The question addressed by these PET-OMAD-S calculations in UPET is at which share of Se replaced by S the entropy at 298 K of ZnSe (zinc blende) equals 36.2 J/(K·mol of atoms), within a tolerance of 0.3 J/(K·mol of atoms). Runs can be performed at 0, 25, 50, 75 and 100 %, and at no settings in between.

The first run, at 100 %, gives 29.4 J/(K·mol of atoms).
The opening run sat at one end of the available settings, and the value it produced was too low. The remaining candidates all lie on one side, so 75 % comes next. Its result is 31.1 J/(K·mol of atoms).
According to a straight line through the previous two runs, the target lies at about 0 %. At 0 %, the setting closest to this, the calculation gives 36.2 J/(K·mol of atoms).
This meets the target of 36.2 J/(K·mol of atoms) within the tolerance, so the search stops after three runs.